# Determination of the strain along [001] under uniaxial stress at which GaAs (zinc blende) attains a specified mean nearest-neighbour distance

At which strain along [001] under uniaxial stress does the mean nearest-neighbour distance of GaAs (zinc blende) come to 2.479 Å, to within 0.001 Å? This is answered here by WC calculations using GPAW. No settings other than 0, +1.5, +3 and +4.5 % are available for runs.

The initial run is carried out at +3 % and gives 2.474 Å. The current value being too low, the next setting is taken on the side indicated by the fact that stretching a crystal usually moves its atoms apart. At +4.5 %, 2.480 Å is found. The tolerance is met, and no further runs are needed. In all, two runs were made.